# Locating a chosen volume per atom among crystals that contain gallium

Calculations with MACE-MPA-0, carried out in MACE for one candidate after another, are used to find which of 9 crystals that contain gallium has a volume per atom of 12.5 Å³ within 0.5 Å³.

The table below lists the mean atomic mass of each candidate, which is already known.

| candidate | structure | mean atomic mass (u) |
|---|---|---|
| Ga6AsP5 | C2 | 54.0 |
| Al4GaIn2P7 | Imm2 | 44.6 |
| Ga2Si2O7 | C2/c | 28.0 |
| AlGa3InAs5 | Imm2 | 72.6 |
| GaInAs2 | I-42d | 83.6 |
| Al2Ga3In3N8 | Pm | 45.0 |
| Sc2GaN3 | P-6m2 | 33.6 |
| Al2Ga4SbAs4P | C2 | 65.4 |
| AlGa2AsP2 | P3m1 | 50.5 |

Among crystals that contain gallium, a higher mean atomic mass has mostly gone together with a larger volume per atom in earlier results, and the search makes use of this.

Calculated first, Al2Ga4SbAs4P has a volume per atom of 24.0 Å³.

With the last value too high, Ga2Si2O7 is taken next, as its mean atomic mass (28.0 u) is lower. The calculation yields 11.4 Å³.

According to a straight line through the two most recent results, the target corresponds to a mean atomic mass of about 31.3 u. Of the crystals not yet calculated, Sc2GaN3, with 33.6 u, lies nearest, and it gives 12.8 Å³.

The crystal sought is therefore this one, found within the tolerance of the target after three runs.